For Ni5AuSn6 (R-3), the pressure was sought at which the lattice parameter a equalled 6.8545 Å to within 0.0100 Å. The runs used r2SCAN+rVV10+SOC in the unnamed code. Only the settings 0, 4, 8 and 12 GPa were available for the runs.

The first run, at 12 GPa, gave 6.7390 Å. At this point the result was too low. It is known that pressure usually shortens the lattice parameters. The search therefore moved to 8 GPa, which gave 6.7950 Å. Following a straight line through the last two points, the target was expected at about 3.8 GPa. The next run, at 4 GPa, gave 6.8584 Å. With the result within the tolerance around the target of 6.8545 Å, the search was complete after three runs.